The question addressed here is at which pressure the lattice parameter a of CdS (zinc blende) equals 5.816 Å to within 0.006 Å. Calculations with PET-MAD-S 1.6 in UPET are used to answer it. The available runs are restricted to the settings 0, 1, 2 and 4 GPa.

The search starts at 0 GPa, where the result is 5.876 Å. As the current value is too high and pressure usually shortens the lattice parameters, the search moves to 1 GPa. The result there is 5.845 Å. From the last two runs, a linear estimate puts the target at approximately 1.9 GPa. The next run is therefore at 2 GPa, the nearest setting available, and gives 5.815 Å. With this result the target of 5.816 Å is met within the tolerance, and the search ends.